Among 11 crystals of space group P3m1 that contain nitrogen, we want the one that reaches a lattice parameter a of 2.64 Å, within 0.04 Å. We compute the lattice parameter a with PBE+D3(BJ) in the unnamed code, one crystal after another. The table gives the mean atomic mass of each candidate, which we know from the start:

| candidate | mean atomic mass (u) |
|---|---|
| Y2Bi2NCl | 108 |
| InB5N6 | 21 |
| Ga2PN | 46 |
| Ga4PN3 | 44 |
| ScB5N6 | 15 |
| ZrPbN2 | 82 |
| HfPbN2 | 103 |
| SiPbN2 | 66 |
| Al4SbN3 | 34 |
| Sc3B5N8 | 19 |
| In3B5N8 | 32 |

For crystals of space group P3m1 that contain nitrogen, earlier results tell us something useful: when the mean atomic mass is higher, the lattice parameter a is mostly larger too. So we let the mean atomic mass steer the search.

First up is Al4SbN3. It comes out at 3.16 Å. That is too high, so we pick a crystal with a lower mean atomic mass: ScB5N6, at 15 u, which gives 2.57 Å. The linear estimate from our last two results points to a mean atomic mass of about 17 u. We take Sc3B5N8, nearest at 19 u, and get 2.66 Å. So this is the crystal we are looking for, and we stop after three runs.